The biaxial strain in the (100) plane at which the volume per atom of Ni4SiGe3 (Pm) reaches 13.47 Å³, within 0.01 Å³, is sought here by calculations with PET-OMat-S in UPET. The settings considered here are restricted to 0, +1, +2 and +3 %.

Starting at 0 %, the calculation gives 13.27 Å³. It is known that stretching a crystal usually gives it more volume. With the current value too low, the calculation was therefore repeated at +1 %, which yielded 13.37 Å³. From a straight line through the two most recent results, the target is expected at about +2.0 %. The run is made at +2 %, the nearest available setting, and gives 13.47 Å³. The result is therefore sufficiently close to the target of 13.47 Å³, and no further runs were needed.